Searching among crystals that contain oxygen for a given elastic constant C44

Among 12 crystals that contain oxygen, we look for one whose elastic constant C44 is 44 GPa, to within 3 GPa. Each candidate is calculated in turn with SevenNet-l3i5, using SevenNet.

Previous calculations provide the formation energy for all candidates. They are shown in the table that follows.

| candidate | structure | formation energy (eV/atom) |
|---|---|---|
| LaY2ScO6 | P3m1 | −3.398 |
| HgBiO2 | P6_3/mmc | −0.633 |
| Ba2NbBiO6 | P4/mmm | −2.300 |
| HfZnIn2O6 | R-3 | −2.015 |
| LuGa2InO6 | P-3m1 | −2.247 |
| BaSrTiSnO6 | I-4 | −2.652 |
| RbKNb2O6 | P4/mmm | −2.391 |
| SrZrO3 | cubic perovskite | −3.190 |
| NaYGe2O6 | P4/mmm | −2.067 |
| LuNbGe2O8 | I-4m2 | −2.301 |
| Mg2ZnCdO4 | P4mm | −1.856 |
| Ba3ZnP2O | P4/mmm | −1.289 |

In earlier results for crystals that contain oxygen, the crystals whose formation energy is higher mostly have an elastic constant C44 that is lower. This trend guides the choice. First we calculate LuNbGe2O8, which gives 70 GPa. This is too high, so the next candidate should have a higher formation energy: Mg2ZnCdO4, with a formation energy of −1.856 eV/atom. It gives 58 GPa. The two latest results, taken on a straight line, point to a formation energy of roughly −1.337 eV/atom. We choose Ba3ZnP2O, whose formation energy of −1.289 eV/atom is the nearest remaining, and obtain 8 GPa. After three runs, the search stops here with nothing found. Read together with the rule that guided the choice of candidates, the results place the formation energy of the wanted crystal between −1.856 eV/atom and −1.289 eV/atom. No candidate that remains untried has a formation energy in that interval, and the nearest value obtained was 58 GPa, for Mg2ZnCdO4.